The mean nearest-neighbour distance of Sn2TeSe (single layer) should reach 2.830 Å, within 0.002 Å. The biaxial strain in its plane needed for this is found by PBEsol calculations in Quantum ESPRESSO 7.5. The available settings are limited to -2.4, -1.2, 0, +1.2 and +2.4 %.

The first run, at +1.2 %, gives 2.835 Å.

The result exceeds the target, but one run cannot show the direction. A second run, at +2.4 %, yields 2.830 Å.

The result meets the target of 2.830 Å within tolerance, so the search stops here, after two runs.